We search among 8 crystals that contain silicon for one with an estimated Vickers hardness of 4.88 GPa within 0.10 GPa, computing one candidate at a time with GFN1-xTB in tblite. Before the search starts, we list the bulk modulus of each candidate from earlier calculations.

<table>
<tr><th>candidate</th><th>bulk modulus (GPa)</th></tr>
<tr><td>Si5SnC6 (C2)</td><td>194.8</td></tr>
<tr><td>Si21Ge2Sn (Cmm2)</td><td>77.2</td></tr>
<tr><td>Si7Sn (I-42m)</td><td>86.1</td></tr>
<tr><td>Si3GeSn2 (Imm2)</td><td>73.0</td></tr>
<tr><td>SiSn (P6_3mc)</td><td>63.7</td></tr>
<tr><td>Si5Ge2Sn (Amm2)</td><td>78.2</td></tr>
<tr><td>SiGe7 (Amm2)</td><td>66.1</td></tr>
<tr><td>Si5Ge3Sn2 (R3m)</td><td>71.9</td></tr>
</table>

For crystals that contain silicon, earlier results link a higher bulk modulus with a higher estimated Vickers hardness in most cases. The next choice relies on this.

The first candidate is Si3GeSn2, and its estimated Vickers hardness comes out as 3.70 GPa. The result lies below the target. We move to a higher bulk modulus and choose Si7Sn (86.1 GPa), which yields 6.11 GPa. A straight line through the last two results puts the target at a bulk modulus of about 79.4 GPa. Among the remaining candidates Si5Ge2Sn comes nearest (78.2 GPa), and it gives 5.02 GPa. The last two results define a line that meets the target at a bulk modulus of roughly 77.2 GPa. We choose Si21Ge2Sn, with 77.2 GPa, and get 4.83 GPa. That is within the tolerance, so the search has found its crystal.